Search over biaxial strain in the (001) plane for a chosen Fermi velocity of NiB (Cmcm)

The question is which biaxial strain in the (001) plane brings the Fermi velocity of NiB (Cmcm) to 4.33 ×10⁵ m/s, within 0.01 ×10⁵ m/s. Each run uses LDA (VWN) in FLEUR. Structural relaxation used a different method, PBEsol. The search is limited to runs at 0, +1, +2 and +3 %.

Starting at 0 % gives 4.55 ×10⁵ m/s. The first run used the extreme setting and gave a value that is too high, so only settings on one side remain. The next is +2 %, which gives 4.41 ×10⁵ m/s. A linear estimate from the last two runs puts the target near +3.1 %. The closest setting, +3 %, yields 4.33 ×10⁵ m/s. The result lies within tolerance, and the search is complete after three runs.